For ZnHgSeS (P3m1), find the pressure at which the lattice parameter a comes to 4.029 Å within 0.002 Å. Each run is a calculation with PET-OMAD-S in UPET. The setting must be one of 0, 0.5, 1 and 1.5 GPa, as no other runs are possible.

To begin, 0 GPa is tried, giving 4.053 Å.
So far the result is too high, and pressure usually shortens the lattice parameters. This points to 0.5 GPa as the next setting. It gives 4.041 Å.
A straight line through the last two runs reaches the target at about 1.00 GPa. The nearest available setting is 1 GPa, which gives 4.030 Å.
That result is close enough to the target of 4.029 Å, and the search stops after three runs.